The question is at which biaxial strain in the (001) plane the in-plane stress of CdSn5O6 (Pmm2) reaches −1.644 GPa, within 0.100 GPa. Calculations with PBE+D3(BJ) in VASP answer it. Calculations can be performed at -1, -0.5, +0.5 and +1 % and at no other setting.

Run 1: +0.5 %. Result: 0.681 GPa.

The last result was too high. It follows from physics that more stretching needs more tensile stress. The search accordingly proceeds to −1 %. The run gives −1.630 GPa. The tolerance is met. The search concludes with two runs in total.